## Searching among crystals of space group P4/mmm for a target Debye temperature

Here the question was which of 9 crystals of space group P4/mmm reaches a Debye temperature of 276.8 K, to within 10.0 K. The candidates were done one after another with PBEsol in the unnamed plane-wave code. Here is the mean nearest-neighbour distance of each candidate, taken from earlier calculations:

```
candidate  mean nearest-neighbour distance (Å)
BaNaNb2O6                                2.172
AlCo2Ag                                  2.603
Sr2ScNbO6                                2.125
YAlN2                                    2.277
In2Ni                                    2.654
ZnCdSn2O4                                2.376
Ru2WMo                                   2.722
Y3Zn2Pd                                  3.013
V2AlFe3                                  2.426
```

For crystals of space group P4/mmm, earlier results suggest a trend: the mean nearest-neighbour distance and the Debye temperature tend to move in opposite directions, so those with a larger mean nearest-neighbour distance mostly have a lower Debye temperature. This guides which one to pick. The search begins with Sr2ScNbO6. Its Debye temperature is 585.6 K. That is too high, so the next candidate should have a larger mean nearest-neighbour distance: In2Ni, with a mean nearest-neighbour distance of 2.654 Å. It gives 278.6 K. That is close enough to 276.8 K, so the search stops with this crystal.